Choosing the share of P replaced by As that gives MoP (WC type) its target lattice parameter c

Find the share of P replaced by As that brings the lattice parameter c of MoP (WC type) to 3.357 Å within 0.008 Å. Calculations use PET-OMat-S in UPET 0.3.1. Only 0, 33.3, 66.7, 83.3 and 100 % may be used as settings for the runs.

Starting at 0 %, the calculation gives 3.200 Å. Since the first run was already at an end of the range and came out too low, all remaining settings lie on one side. 33.3 % is next and gives 3.249 Å. Not far enough yet. Going on to 66.7 % gives 3.303 Å. Since the last step did not go far enough, 83.3 % is tried next, giving 3.330 Å. A straight line through the last two runs reaches the target at about 100 %. The nearest available setting is 100 %, which gives 3.358 Å. The result agrees with the target of 3.357 Å within the tolerance, so no further runs are needed.

Below is a summary of every run, listed in the order in which it was done.

```
share replaced (%)  c (Å)
0                   3.200
33.3                3.249
66.7                3.303
83.3                3.330
100                 3.358
```